Search over pressure for a given minimum optical phonon frequency of SiO2 (rutile)

For SiO2 (rutile), the pressure is sought at which the minimum optical phonon frequency equals 216 cm⁻¹ within 1 cm⁻¹. The search uses PBE as implemented in VASP 6.6.1. Only the settings 0, 3, 6, 9 and 12 GPa are available for these runs.

Run one is made at 9 GPa and gives 212 cm⁻¹.

The value is too low. With only one point there is no indication of direction, so a second run follows at 6 GPa, giving 216 cm⁻¹.

The result is within tolerance, which concludes the search.